## Tuning the in-plane stress of AlCo (C2/m) through the biaxial strain in the (010) plane

The question was what biaxial strain in the (010) plane brings the in-plane stress of AlCo (C2/m) to 2.5 GPa, give or take 0.5 GPa. I searched for the answer with PET-OMat-S in UPET. Runs are possible only at -2, -1, +1 and +2 %.

Starting at −2 %, I got a value of −5.8 GPa. The last result was too low, and since more stretching needs more tensile stress, +1 % was the sensible next setting. That run gave 2.5 GPa. Close enough to the target, so I stopped here.